Calculations with PET-OMAD-S in UPET were used to find the thickness of a film with (11-20) faces at which the mean nearest-neighbour distance of CuPt (R-3m) is 2.5682 Å, within 0.0010 Å. There are no runs outside 5.5, 6.8, 8.2 and 9.6 Å, so intermediate settings cannot be checked.

I began at 8.2 Å and got 2.5599 Å.

The value is below target. To find the direction, a second run at 5.5 Å gives 2.5383 Å.

Since the last step went away from the target, a run at 9.6 Å on the other side gives 2.5678 Å.

This meets the target within the tolerance. Total: three runs.